The aim is to find the share of Ge replaced by Si at which the bulk modulus of Ge3Sn3N8 (Imm2) reaches 224.18 GPa, within 1.00 GPa. Calculations with PBEsol in the unnamed code answer this. The set of possible settings was limited to 0, 33.3, 66.7 and 100 %.

The first run, at 0 %, gives 195.76 GPa.

Since the first setting lies at one end of the range, a result that is too low leaves only one side open. The search moves to 33.3 %. This run gives 203.50 GPa.

Moving further in the same direction, we run at 66.7 %. It returns 215.47 GPa.

The last two runs suggest, on a straight line, a setting of about 91 %. The closest available choice is 100 %, which gives 223.80 GPa.

The result falls within the tolerance. In total, the search took four runs.